Among 14 crystals of space group Cmmm that contain silicon, we look for one with a linear thermal expansion coefficient at 300 K of 12.7 ×10⁻⁶/K, to within 0.3 ×10⁻⁶/K. Each candidate is calculated in turn with PET-OMAD-S, using UPET. Before choosing, we list the bulk modulus of each candidate, which earlier calculations have already provided.

```
candidate	bulk modulus (GPa)
ScHfCo4Si4	176.3
Si2SnPbO8	218.0
SrLaCu4Si4	96.5
ScZrCo4Si4	172.8
SrCaCu4Si4	88.0
TiSi3O8	266.6
ScZrNi4Si4	158.9
ScHfNi4Si4	162.3
HfSi2SnO8	243.6
LaYRu4Si4	138.1
ZrHfCo4Si4	185.3
ZrHfNi4Si4	171.6
Si2GeSnO8	245.5
Si3SnO8	257.0
```

Among crystals of space group Cmmm that contain silicon, a higher bulk modulus has mostly gone with a smaller linear thermal expansion coefficient at 300 K in earlier results. We use this to decide which candidate to try.

The first candidate is Si2SnPbO8, and its linear thermal expansion coefficient at 300 K comes out as 5.0 ×10⁻⁶/K. Too low. The next candidate, SrCaCu4Si4, has a lower bulk modulus of 88.0 GPa and gives 12.5 ×10⁻⁶/K. This crystal satisfies the requirement, and we can stop after two runs.